Selecting one of the carbon-doped crystals by its substitution energy

Which of 10 carbon-doped crystals has a substitution energy of 1.987 eV, within 0.100 eV? The substitution energy is calculated for one candidate at a time, with LDA in VASP 6.6.1. The table lists the candidates with their change in volume per atom. The values come from earlier calculations.

| candidate | crystal structure | defect | change in volume (%) |
|---|---|---|---|
| Al3As2P | Imm2 | C-doped, cell of 30 atoms | −3.6 |
| B2PN | R3m | C-doped, cell of 28 atoms | −5.0 |
| YSc2AlN4 | Pmmm | C-doped, cell of 32 atoms | 0.7 |
| AlN | wurtzite | C-doped, cell of 36 atoms | 1.0 |
| AlGaB2N4 | P3m1 | C-doped, cell of 32 atoms | 0.4 |
| InPt5Si | P4/mmm | C-doped, cell of 28 atoms | −1.0 |
| Si9Ge3N16 | P1 | C-doped, cell of 28 atoms | 1.5 |
| GaAlN2 | P-4m2 | C-doped, cell of 32 atoms | 0.9 |
| Mg2SiGeN4 | Pc | C-doped, cell of 32 atoms | 1.2 |
| GaAs | wurtzite | C-doped, cell of 36 atoms | −3.5 |

Earlier results for carbon-doped crystals suggest a rule. A larger change in volume per atom mostly comes with a higher substitution energy. Candidates were chosen with this in mind.

The first candidate is C-doped GaAs. Its substitution energy is 2.431 eV.

The result is above the target. So the next candidate has a smaller change in volume per atom: C-doped Al3As2P, at −3.6 %. It gives 2.305 eV.

The result is too high. The next crystal, C-doped B2PN, has a smaller change in volume per atom of −5.0 %. It yields −0.923 eV.

Of the values computed in three runs, the one for C-doped Al3As2P (2.305 eV) came closest. By those results and the search rule, the wanted crystal should have a change in volume per atom between −5.0 % and −3.6 %. No untried candidate falls there, so the search ends without a result.